## Determination of the biaxial strain in the (0001) plane that gives HfSiC2 (R3m) a specified minimum direct gap

The objective is a minimum direct gap of 2.07 eV for HfSiC2 (R3m), to within 0.01 eV, by adjusting the biaxial strain in the (0001) plane. Each run is an HSE06@PBE calculation in GPAW 26.7.0. The geometries were taken from an earlier relaxation with PBEsol. Calculations are available only at the following settings: -2, -1, 0, +1 and +2 %.

An initial run is made at +2 % and gives 2.22 eV. The opening run was placed at the end of the range and returned a value above the target. This leaves candidate settings on one side only. The run at +1 % follows and yields 2.17 eV. Using a linear estimate from the last two runs, the target lies at about -1.0 %. The nearest available setting, -1 %, gives 2.07 eV. The result agrees with the target of 2.07 eV within the tolerance, so no further runs are needed.